At what share of S replaced by Se does the lattice parameter a of Cd3CoS4 (Amm2) reach 4.13 Å, within 0.01 Å? Calculations with PET-OMat-S in UPET answer this. Calculations can be run at 0, 25, 50, 75 and 100 % and at no other settings.

Starting at 0 % gives a value of 4.09 Å.

The search began at the end of the range. That first value was too low. So the remaining settings all lie on one side. Next comes 25 %, which gives 4.13 Å.

This is within the tolerance of the target. The search ends.